To find which of 14 crystals that contain sulfur reaches a longitudinal speed of sound of 5.60 km/s within 0.09 km/s, we ran LDA calculations in CP2K, one candidate at a time.

The candidates and their already known mean atomic masses were as follows.

| candidate | structure | mean atomic mass (u) |
|---|---|---|
| Hg2TeS | P-4m2 | 140 |
| Pb2TeS | R-3m | 144 |
| Pb4TeSe2S | Pmmm | 143 |
| ZnCd4Se2S3 | Imm2 | 77 |
| ZnS | P6_222 | 49 |
| CdPb2Te2S | P-3m1 | 136 |
| LaYS3 | P3m1 | 65 |
| In4SeS3 | Pm-3m | 79 |
| Pb3SeS2 | I4/mmm | 127 |
| SnS2 | Fd-3m | 61 |
| Pb6SeS5 | P-3m1 | 124 |
| Cd2HgTe2S | Imm2 | 119 |
| Mg3SeS2 | I-4m2 | 36 |
| MnCoS | half-Heusler | 49 |

Among crystals that contain sulfur, a higher mean atomic mass had mostly gone with a lower longitudinal speed of sound in earlier results, and we chose candidates accordingly.

The first candidate was SnS2, and its longitudinal speed of sound came out as 4.38 km/s. Too low. The next candidate, Mg3SeS2, had a lower mean atomic mass of 36 u and came out at 5.64 km/s. This was the crystal we were looking for, so the search ended after two runs.